We ask which of 9 crystals with the rock-salt structure has a lattice thermal conductivity at 300 K of 12.8 W/(m K), within 0.6 W/(m K). The lattice thermal conductivity at 300 K is calculated with PBEsol in GPAW, one candidate at a time. As a starting point, the following table gives the transverse speed of sound of each candidate, taken from earlier calculations.

\begin{tabular}{lr}
\hline
candidate & transverse speed of sound (km/s) \\
\hline
PbS & 2.1 \\
MgS & 4.5 \\
PbTe & 1.8 \\
SrO & 3.4 \\
MgSe & 3.2 \\
CaS & 4.0 \\
KF & 2.7 \\
CaSe & 3.0 \\
SrS & 3.0 \\
\hline
\end{tabular}

The choice of candidates is guided by earlier results for crystals with the rock-salt structure, in which a higher transverse speed of sound usually came with a higher lattice thermal conductivity at 300 K.

For CaS, the first candidate, the calculated lattice thermal conductivity at 300 K is 27.5 W/(m K).

Since the value is too high, we move to a crystal with a lower transverse speed of sound, namely KF at 2.7 km/s. Its result is 5.8 W/(m K).

Since the value is too low, we move to a crystal with a higher transverse speed of sound, namely SrO at 3.4 km/s. Its result is 12.8 W/(m K).

That crystal meets the target within the tolerance, so the search concludes here, having taken three runs.